A search over biaxial strain in the (110) plane for a chosen band gap of BaTiO3 (cubic perovskite)

The aim was to find the biaxial strain in the (110) plane at which the band gap of BaTiO3 (cubic perovskite) reached 1.56 eV, within 0.01 eV. This was done with PBE calculations in CP2K. Runs were possible at 0, +0.8, +1.6 and +2.4 % and at no intermediate or further settings.

Starting at 0 %, the first result was 1.68 eV. At the outermost setting the value was too high. This left the settings on one side only, and of these +0.8 % was taken next. It gave 1.62 eV. A linear estimate from the last two runs put the target at about +1.60 %, so the next run was made at the nearest available setting, +1.6 %. It gave 1.56 eV. The search was complete after three runs, with 1.56 eV at +1.6 % meeting the target of 1.56 eV.